The aim is the biaxial strain in the (0001) plane giving GaAlP2 (R3m) a mean nearest-neighbour distance of 2.3439 Å, within 0.0020 Å, found by PBEsol calculations in Quantum ESPRESSO 7.5. Results are available solely for -3.6, -2.4, -1.2 and 0 %.

Initially, at 0 %, the value is 2.3593 Å.

With the current value too high, the search moves to -1.2 %, because stretching a crystal usually moves its atoms apart. This setting gives 2.3434 Å.

This meets the target of 2.3439 Å: at -1.2 % the value is 2.3434 Å, after two runs.